# Screening crystals of space group P4_2/mmc for a target maximum zone-centre phonon frequency without LO shift

Target: a maximum zone-centre phonon frequency without LO shift of 306.14 cm⁻¹, within 10.00 cm⁻¹, among 9 crystals of space group P4_2/mmc. Candidates are computed in turn with PET-MAD-S 1.6 in UPET. Each candidate's bulk modulus, taken from earlier calculations:

| candidate | bulk modulus (GPa) |
|---|---|
| LiPbP | 38 |
| NiCu2O3 | 169 |
| SrInN | 61 |
| TaPtMo2 | 215 |
| TiPtMo2 | 206 |
| LiPbAs | 35 |
| SrHgN | 58 |
| SrAgN | 74 |
| NbPtMo2 | 207 |

Earlier results for crystals of space group P4_2/mmc show that a higher bulk modulus mostly goes with a lower maximum zone-centre phonon frequency without LO shift, which guides the choice.

First up is NiCu2O3, at 635.03 cm⁻¹. To come down, the next choice is TaPtMo2, whose bulk modulus of 215 GPa is higher. It gives 260.22 cm⁻¹. The linear estimate from the last two results is a bulk modulus of about 209 GPa. The closest remaining candidate is NbPtMo2, at 207 GPa: 303.12 cm⁻¹. This is the crystal that was wanted, and the search ends.